This section determines, by PBE calculations in CP2K 2026.2, the strain along [001] under uniaxial stress for which the mean nearest-neighbour distance of WSi2 (I4/mmm) is 2.53 Å, within 0.01 Å. The setting can take only the values -3.6, -2.4, -1.2 and 0 %, and no others are available for calculation.

At 0 %, the first run yields 2.61 Å.
At this stage the result was too high. It is known that stretching a crystal usually moves its atoms apart. Accordingly, the search moved to -1.2 %, where the calculated value was 2.58 Å.
A linear estimate from the last two runs places the target near -3.2 %. The closest available setting is -3.6 %, which gives 2.52 Å.
As this is within the tolerance of the target value, no further runs were made. The search required three runs.

The following table gives all runs in order of execution.

| strain (%) | mean nearest-neighbour distance (Å) |
|---|---|
| 0 | 2.61 |
| -1.2 | 2.58 |
| -3.6 | 2.52 |